Searching films with (11-20) faces for a crystal with a given electron affinity

The search covers 14 films with (11-20) faces and stops at one whose electron affinity is 3.724 eV, within 0.100 eV. Calculations use PBE in CP2K 2026.2, one candidate per run.

Earlier calculations provide the band gap for the candidates as follows.

```json
[
  {"candidate": "SiSn2C(11-20)", "crystal structure": "P3m1", "film": "7.8 Å", "band gap (eV)": 0.46},
  {"candidate": "GaP(11-20)", "crystal structure": "R-3m", "film": "5.8 Å", "band gap (eV)": 0.18},
  {"candidate": "KLuF4(11-20)", "crystal structure": "R-3m", "film": "5.9 Å", "band gap (eV)": 5.83},
  {"candidate": "GaInAsP(11-20)", "crystal structure": "R3m", "film": "6.2 Å", "band gap (eV)": 0.55},
  {"candidate": "Al2GaAs2P(11-20)", "crystal structure": "P3m1", "film": "5.9 Å", "band gap (eV)": 0.45},
  {"candidate": "Y2ScAlN4(11-20)", "crystal structure": "R3m", "film": "8.2 Å", "band gap (eV)": 0.65},
  {"candidate": "CdSiN2(11-20)", "crystal structure": "R3m", "film": "6.3 Å", "band gap (eV)": 0.67},
  {"candidate": "Zn3Cd2Te3Se2(11-20)", "crystal structure": "R3m", "film": "6.6 Å", "band gap (eV)": 1.67},
  {"candidate": "LaCuO2(11-20)", "crystal structure": "R-3m", "film": "3.9 Å", "band gap (eV)": 2.50},
  {"candidate": "Ga2AsN(11-20)", "crystal structure": "R3m", "film": "7.1 Å", "band gap (eV)": 0.48},
  {"candidate": "Cd2AsCl(11-20)", "crystal structure": "P3m1", "film": "4.5 Å", "band gap (eV)": 1.78},
  {"candidate": "LaLuO3(11-20)", "crystal structure": "–", "film": "8 Å, La at the surface", "band gap (eV)": 2.76},
  {"candidate": "Al5As4P(11-20)", "crystal structure": "R3m", "film": "6.0 Å", "band gap (eV)": 0.32},
  {"candidate": "LaY4N5(11-20)", "crystal structure": "R-3m", "film": "7.0 Å", "band gap (eV)": 0.96}
]
```

Earlier results for films with (11-20) faces show that those with a larger band gap mostly have a smaller electron affinity. The search uses this to choose the next candidate.

First calculated is CdSiN2(11-20). Its electron affinity comes out as 4.567 eV. With the value too high, Zn3Cd2Te3Se2(11-20) follows, with a larger band gap of 1.67 eV. It yields 3.736 eV. This crystal meets the target of 3.724 eV, found after two runs.